## Tuning the density of ScNbC2 (R-3m) by changing the biaxial strain in the (0001) plane

Suppose we need the density of ScNbC2 (R-3m) to be 5.94 g/cm³, to within 0.01 g/cm³. At which biaxial strain in the (0001) plane does that happen? Calculations with PBEsol in VASP 6.6.1 can tell us. In this tutorial, the only settings we can run are -1, -0.5, 0, +0.5 and +1 %.

The first calculation, at 0 %, gives 5.85 g/cm³. So far the value is too low. Since stretching a crystal usually lowers its density, the next setting should lie on the side this points to, so we try -0.5 %. It gives 5.89 g/cm³.

From the last two runs, a linear estimate puts the target at roughly -1.13 %. We take -1 %, the nearest available setting, and obtain 5.93 g/cm³. The run at -1 % gives 5.93 g/cm³, close enough to 5.94 g/cm³. We can stop here after three runs.